## Search over biaxial strain in the (100) plane for a target mean nearest-neighbour distance of Si5Ge3 (Cm)

For Si5Ge3 (Cm), the biaxial strain in the (100) plane is varied until the mean nearest-neighbour distance comes to 2.4058 Å within 0.0020 Å. Method: Tersoff, program: LAMMPS. The available settings are limited to -1.5, 0, +1.5 and +3 %.

A first run at 0 % gives 2.3745 Å. Because stretching a crystal usually moves its atoms apart, and the value obtained so far is too low, the search was moved to +3 %. This run gave 2.4046 Å. The result lies within the tolerance of the target, so the search was ended after two runs.